The question is at which biaxial strain in its plane the film height of HfSnSe2S2 (single layer) equals 3.325 Å, to within 0.005 Å. It is answered by vdW-DF-C09 calculations carried out in SIESTA 5.4.2. Runs are available only at the following settings: -1.6, -0.8, 0, +0.8 and +1.6 %.

The first run is made at +0.8 % and gives 3.260 Å. This is below the target. One run does not show in which direction to move, so a second run is made at -0.8 %. It gives 3.313 Å. The change was in the right direction but too small. Continuing to -1.6 % gives 3.339 Å. Since the target of 3.325 Å lies between the results for the adjacent settings -1.6 % and -0.8 %, and neither is within the tolerance, the search stops here. Best result: -0.8 %, with 3.313 Å. The straight line joining both results crosses the target at roughly -1.17 %.